For Na2S (Pnma), the aim is an electron affinity of 1.90 eV within 0.03 eV, reached by varying the thickness of a film with (001) faces. The runs use PBEsol in VASP. Calculations are available only at the settings 4.2, 8.3, 12.5 and 16.6 Å.

A first calculation at 12.5 Å yields 2.01 eV. The result lies above the target. Since one run alone does not indicate the direction, a second run follows at 4.2 Å, giving 1.42 eV. The runs at 4.2 Å and 12.5 Å enclose the target. An intermediate setting, 8.3 Å, gives 1.90 eV. This value lies within the tolerance of the target, so the search stops here.